Problem: at which biaxial strain in the (11-20) plane does the transverse speed of sound of GaAlN2 (R-3m) reach 5.393 km/s, within 0.020 km/s? Calculations with PBEsol in Quantum ESPRESSO answer this. The calculations are restricted to the settings -1, 0, +1 and +2 %.

Starting at 0 % gives 5.525 km/s. Too high, direction unknown. Second run at +2 %: 5.250 km/s. A line through the last two points meets the target at about +1.0 %. The run at +1 %, the nearest setting, yields 5.394 km/s. The tolerance is met, so no further run is needed.